Which biaxial strain in the (110) plane gives TiSiC2 (P-4m2) a minimum direct gap of 0.734 eV? We accept results within 0.010 eV. The calculations use VASP with rSCAN. We can only run the calculation at -2, -1, 0, +1 and +2 %. No other settings are available.

We start at 0 %. The result is 0.790 eV. The value is too high. We do not yet know the direction, so a second run is made at +2 %. The result is 0.675 eV. A linear estimate puts the target at about +1.0 %. We choose the nearest setting, +1 %. The run gives 0.732 eV. That is within the tolerance, so the search stops here.